For Sb (R-3m), the task is to find the thickness of a film with (10-11) faces at which the mean nearest-neighbour distance comes to 2.9713 Å, give or take 0.0010 Å. The runs were done with PBE in VASP. Since the calculations can only be done at 3.6, 7.2, 10.8 and 14.4 Å, the question really comes down to which of these settings gets closest.

I started at 14.4 Å, which gives 2.9642 Å. Starting at an extreme setting has a useful consequence here: the value was too low, so every remaining candidate lies on the same side. The next run used 10.8 Å and returned 2.9682 Å.

That step went the right way but not far enough, so the next run is at 3.6 Å, further on. It gives 2.9894 Å. Since the target falls between the values at 3.6 Å and 10.8 Å, I tried 7.2 Å, which lies in between. That gives 2.9710 Å. This result is within the tolerance, which ends the search.